Our goal is a formation energy of -0.1702 eV/atom for Ga5AsP4 (I-4), within 0.0100 eV/atom, and the setting we can change is the share of P replaced by Sb. We find it by running PET-OMat-S+D3(BJ) calculations in UPET. To answer this, we work with a short list of settings: 0, 25, 50, 75 and 100 %. No other settings can be used for the runs.

The first run, at 25 %, gives -0.2956 eV/atom.

So far the value is too low. To learn which way to move, we need a second point, and we take it at 75 %. The result is -0.1709 eV/atom.

We have reached -0.1702 eV/atom within the tolerance, and the search ends here.